## On the biaxial strain in the (110) plane required for a given density of AlP (zinc blende)

The task is to find the biaxial strain in the (110) plane at which the density of AlP (zinc blende) reaches 2.429 g/cm³, within 0.006 g/cm³. This is answered by calculations with LDA in VASP. The settings for which runs can be made are limited to -1.2, 0, +1.2 and +2.4 %. Values between or beyond these cannot be calculated.

Starting at 0 %, the calculation gives 2.388 g/cm³. The current value is too low. It is known that stretching a crystal usually lowers its density, so the search continues with −1.2 %, which yields 2.425 g/cm³. This is within the tolerance, and the search ends here.